We want the share of As replaced by P that brings the mean nearest-neighbour distance of Al3SbAs2 (I-4m2) to 2.4555 Å, allowing 0.0030 Å either way. Calculations with PET-OMat-S in UPET settle this. The workflow supports runs at 0, 25, 50, 75 and 100 % and at no other settings.

The first run, at 50 %, gives 2.4706 Å. That is too high, and one run does not tell us which way to go, so we try a second run at 0 %. It gives 2.5329 Å. This went in the wrong direction, so we switch to 75 % on the other side, which gives 2.4624 Å.

That moved in the right direction, though not far enough. The next run is at 100 %, further on, and gives 2.4553 Å. With that, the result is within the tolerance and the search is done. For reference, interpolation between the runs gives about 99.3 % for exactly 2.4555 Å.

To keep things easy to follow, all runs are collected below in the order they were done.

```
share replaced (%)  mean nearest-neighbour distance (Å)
50                                               2.4706
0                                                2.5329
75                                               2.4624
100                                              2.4553
```